## Pressure and the minimum optical phonon frequency of Zr (hcp)

This section determines the pressure at which the minimum optical phonon frequency of Zr (hcp) reaches 52.3 cm⁻¹, within 0.7 cm⁻¹. The question is answered by calculations with PBEsol in CP2K. For this purpose, computations are limited to the values 0, 2, 4 and 6 GPa.

At 0 GPa, the first run produces a value of 60.7 cm⁻¹. The search began at the edge of the range of settings, where the computed value proved too high. All remaining candidates lie on a single side, and among them 2 GPa is examined next, with a result of 56.8 cm⁻¹.

According to a linear estimate from the last two runs, the target lies at about 4.3 GPa. The calculation is carried out at 4 GPa, the nearest available setting, and produces 52.4 cm⁻¹. The target is thereby reached within the tolerance, and the search closes after three runs.